Sought is the crystal among 11 crystals that contain selenium with a formation energy of -0.57 eV/atom, within 0.02 eV/atom. The formation energy is calculated one candidate at a time with PBE+D3(BJ) in Quantum ESPRESSO. The mean atomic mass, already known for each candidate, is listed below.

```
candidate           mean atomic mass (u)
Ga3InSe4 (Cm)                       80.0
Cd3SeS2 (P-3m1)                     80.1
BiSbTe2Se (C2/m)                   133.0
Al4Se3S (Pm)                        47.1
Sb8SeS11 (Pm)                       70.3
Sb2Te2Se (C2/m)                    115.5
Ga4Te2SeS (P3m1)                    80.6
Sb8Te3Se9 (Pm)                     103.4
GaSe (P-6m2)                        74.3
Al3Ga2InSe4S2 (Cm)                  59.6
CdPbSe2 (P-6m2)                    119.4
```

In choosing among the candidates, use is made of the observation that, for crystals that contain selenium, a higher mean atomic mass mostly goes with a higher formation energy.

First, CdPbSe2 is calculated. Its formation energy is -0.25 eV/atom. The result is too high. GaSe, whose mean atomic mass is lower at 74.3 u, follows and gives -0.56 eV/atom. This matches -0.57 eV/atom within the tolerance, so the search is concluded with this crystal.